The task is to find, among 11 crystals of space group R3, a crystal with a band gap of 2.99 eV, within 0.20 eV. The band gap is computed for one candidate after another, using WC in FLEUR MaX-R8.1. The geometries used here come from an earlier relaxation with r2SCAN.

For all candidates, the mean atomic mass is known in advance. The values are as follows.

| candidate | mean atomic mass (u) |
|---|---|
| Be4InAu3 | 92.72 |
| Hf2InCuO6 | 63.13 |
| YAl3O6 | 26.58 |
| HfZn2SnO6 | 52.40 |
| Be4CdAu3 | 92.42 |
| MgBe4Au3 | 81.41 |
| MgHfZnSnO6 | 48.29 |
| Al2GaInS6 | 43.09 |
| Sc2AlInO6 | 32.77 |
| Ca2TiSnO6 | 34.27 |
| PdPt3Te5Se3 | 130.55 |

Among crystals of space group R3, a higher mean atomic mass mostly goes with a smaller band gap. This is known from earlier results. It helps us choose the next candidate.

A first calculation for Sc2AlInO6 yields a band gap of 3.86 eV. That value is too high. A higher mean atomic mass should help, so we try HfZn2SnO6 (52.40 u). The result is 2.40 eV. A straight line through the last two results puts the target at a mean atomic mass of about 44.47 u. Of the remaining crystals, Al2GaInS6 comes nearest, with 43.09 u. It gives 1.52 eV. This is unexpected. The result for Al2GaInS6 is further from the target, although its mean atomic mass pointed the other way. Other factors besides the mean atomic mass must matter. We carry on. We are below the target. We therefore move to a lower mean atomic mass. The candidate Ca2TiSnO6 has 34.27 u and gives 3.17 eV. That is close enough to 2.99 eV. This crystal is our answer.